**Finding the biaxial strain in the (10-10) plane that gives AgBiSe2 (R-3m) a chosen density**

Using PBE in GPAW, we search for the biaxial strain in the (10-10) plane at which the density of AgBiSe2 (R-3m) equals 7.88 g/cm³, give or take 0.01 g/cm³. Calculations are available only at -0.8, 0, +0.8 and +1.6 %, so the answer has to be one of these settings.

The search opens with a run at 0 %, which gives 7.82 g/cm³. With the value too low, the relevant fact is that stretching a crystal usually lowers its density. Accordingly the next run uses -0.8 %, giving 7.88 g/cm³. This is within the tolerance, so the search ends here.